My question here is simple: what biaxial strain in the (0001) plane brings the in-plane stress of GaIn3AsP3 (R3m) to 2.56 GPa, give or take 0.30 GPa? To find out, I ran MACE-MPA-0+D3(BJ) calculations in MACE 0.3.16. The settings available to me were limited to -2, -1, +1 and +2 %.

I began with +1 %, which gives 1.28 GPa.

So far the value was too low. It is well established that more stretching needs more tensile stress, so the next setting to try was +2 %, and it gave 2.48 GPa. Since this is within the tolerance, there was no need for another run.